The target is a bulk modulus of 173.90 GPa, with a tolerance of 5.00 GPa. There are 9 crystals that contain gallium to choose from. We calculate them one at a time, with PBE in VASP.

Here is a table of the formation energy for all candidates. The values come from earlier calculations.

| candidate | structure | formation energy (eV/atom) |
|---|---|---|
| GaAlN2 | P-4m2 | -0.924 |
| ScGaBi2O6 | R3 | -1.930 |
| Ga3InN4 | P-43m | -0.279 |
| GaN | zinc blende | -0.462 |
| AlGaBiAs | Pmm2 | -0.126 |
| GaIr2Sb | P-6m2 | -0.227 |
| AlGaB2N4 | P3m1 | -0.671 |
| AlGa2In2Sb5 | Imm2 | -0.136 |
| Ga2InAs2P | Imm2 | -0.316 |

Here is a useful pattern from earlier results. Among crystals that contain gallium, the bulk modulus is mostly lower when the formation energy is higher. This guides the search. First we calculate Ga3InN4. The result is 155.19 GPa. This falls short of the target. Next we look for a lower formation energy. We take GaN, whose formation energy is -0.462 eV/atom. It yields 170.86 GPa. Here we have found the crystal we were looking for. No more candidates need checking.